Finding a wanted maximum zone-centre phonon frequency without LO shift among crystals of three elements

The search covers 15 crystals of three elements. The goal is a maximum zone-centre phonon frequency without LO shift of 835.73 cm⁻¹ within 30.00 cm⁻¹, calculated for each candidate in turn with PET-OMAD-S in UPET 0.3.1.

Here is the known mean atomic mass of each candidate.

| candidate | structure | mean atomic mass (u) |
|---|---|---|
| CsIn4Se3 | P4/mmm | 103.6 |
| BaAlGa | P-6m2 | 78.0 |
| WMoO5 | I4mm | 51.4 |
| Mg7Te6Se | R-3m | 72.5 |
| TiTaSi2 | Cmmm | 71.2 |
| NbFeSb | half-Heusler | 90.2 |
| Hf3Ti3N8 | Imm2 | 56.5 |
| InAgAu | half-Heusler | 139.9 |
| LuAsO4 | I4_1/amd | 52.3 |
| CaTl2Sn | P4/mmm | 141.9 |
| Zr3CN | R3c | 59.9 |
| Hg5Se2S3 | I-4m2 | 125.7 |
| TaNbC2 | P4/mmm | 74.5 |
| Si3Ge3N8 | R3 | 29.6 |
| PdIrGe2 | Pmc2_1 | 111.0 |

For crystals of three elements, previous calculations show that mean atomic mass and maximum zone-centre phonon frequency without LO shift mostly move in opposite directions. A higher mean atomic mass thus points to a lower maximum zone-centre phonon frequency without LO shift, and we choose accordingly.

WMoO5 comes first, with a maximum zone-centre phonon frequency without LO shift of 933.93 cm⁻¹. The value is too high. Next is Zr3CN, whose mean atomic mass of 59.9 u is higher, and the result is 574.91 cm⁻¹. The last two points suggest, on a straight line, a mean atomic mass of roughly 53.7 u. Among the remaining crystals LuAsO4 is closest, at 52.3 u. Its result is 831.83 cm⁻¹. The value is close enough to 835.73 cm⁻¹, so this crystal is the answer.